### Screening crystals of space group Pmmm for a given Young's modulus

Search over 12 crystals of space group Pmmm for a Young's modulus of 320.7 GPa, within 7.0 GPa. Method: MACE-MPA-0. Program: MACE. One candidate per run.

The volume per atom of each candidate is known from earlier calculations. The table lists them.

<table>
<tr><th>candidate</th><th>volume per atom (Å³)</th></tr>
<tr><td>Fe2Co3Pd3</td><td>13.2</td></tr>
<tr><td>Fe3Ni5PdPt3</td><td>13.0</td></tr>
<tr><td>Ti3MoN4</td><td>9.6</td></tr>
<tr><td>FeCo2Pt3</td><td>13.7</td></tr>
<tr><td>Fe2Co3Pt3</td><td>13.2</td></tr>
<tr><td>TiNb3O8</td><td>11.9</td></tr>
<tr><td>InFe3Rh4</td><td>14.6</td></tr>
<tr><td>Nb3Al5</td><td>16.4</td></tr>
<tr><td>Al6Cu5Ir</td><td>13.3</td></tr>
<tr><td>TiVO4</td><td>10.6</td></tr>
<tr><td>Ge2Pb2Te3Se</td><td>30.4</td></tr>
<tr><td>HfTaSi2</td><td>16.6</td></tr>
</table>

For crystals of space group Pmmm, earlier results indicate that the Young's modulus is mostly lower where the volume per atom is larger. The search uses this to decide which candidate to try.

First candidate: FeCo2Pt3, with 266.7 GPa. This is too low. The next candidate is Ti3MoN4, whose volume per atom is smaller, at 9.6 Å³. It gives 320.8 GPa. This crystal meets the target. Done.